**Search among crystals that contain indium for a given band gap**

We screen 10 crystals that contain indium for a band gap of 0.27 eV, within 0.05 eV, calculating one candidate after another with vdW-DF-cx in Quantum ESPRESSO 7.5. Before the calculations, each structure was relaxed with r2SCAN. The mean atomic mass of each candidate is already known:

| candidate | structure | mean atomic mass (u) |
|---|---|---|
| Y2GaIn3N6 | Cm | 56.3 |
| Al2In | CdI2 type | 56.3 |
| Sc2AlInN4 | Pmm2 | 36.0 |
| GaIn2As3 | P3m1 | 87.4 |
| AlIn2SbAs2 | Cm | 88.0 |
| AlIn2BiAs2 | Cm | 102.6 |
| InAgO2 | R-3m | 63.7 |
| Y2AlIn3N6 | Cm | 52.8 |
| InAlN2 | Cm | 42.5 |
| InBN2 | Cm | 38.4 |

In crystals that contain indium, earlier results link a higher mean atomic mass mostly to a smaller band gap. This trend guides which candidate comes next. GaIn2As3 comes first and gives 0.00 eV. Too low, so we move to a lower mean atomic mass: InAgO2, with 63.7 u, gives 0.29 eV. This crystal satisfies the target within tolerance and is the one sought.